My aim was to find the strain along [100] under uniaxial stress for which the transverse strain of Mg3ZnO4 (Imm2) comes to 0.70 % with an accuracy of 0.08 %. I did this with PBE in VASP 6.6.1. Only -2, -1, +1 and +2 % could be used as settings in my runs.

For a starting point I chose +1 %. This gave −0.39 %. Because a crystal that is stretched in one direction usually shrinks across it, and my value was too low, I tried −1 % next and obtained 0.38 %. A straight line through the last two runs reaches the target at about −1.8 %. The nearest setting I could use was −2 %, and it gave 0.74 %. Since this lies within the tolerance, I took it as the final result and stopped.